The task is to find, among 11 crystals of space group R3m, a crystal whose volume per atom is 21.3 Å³ within 0.6 Å³. We use MACE-MPA-0 in MACE and calculate one candidate after the other.

The table below lists the mean atomic mass of each candidate, which is already known.

| candidate | mean atomic mass (u) |
|---|---|
| MgZnAsBr | 61 |
| LiInS2 | 46 |
| Cu3Ag2BrCl4 | 63 |
| Nb2Co7Mo4 | 76 |
| Y2Pt2BiSb | 150 |
| GaIn3As4 | 89 |
| MgBe3Te2S2 | 46 |
| ZnCuTeS | 72 |
| MgZn4O5 | 37 |
| MgAl3GaCuO8 | 26 |
| BeHgS2 | 68 |

To choose the next candidate, we use a trend seen in earlier results for crystals of space group R3m: those with a higher mean atomic mass mostly have a larger volume per atom.

1. For MgZnAsBr, our first candidate, the calculation gives 28.6 Å³.
2. That is too high, so the next candidate should have a lower mean atomic mass: MgAl3GaCuO8, with 26 u. It gives 10.0 Å³.
3. The value is too low, so we choose LiInS2, which has a higher mean atomic mass of 46 u. The calculation gives 21.0 Å³.

That is close enough to the target of 21.3 Å³, so the search ends with this crystal after three runs.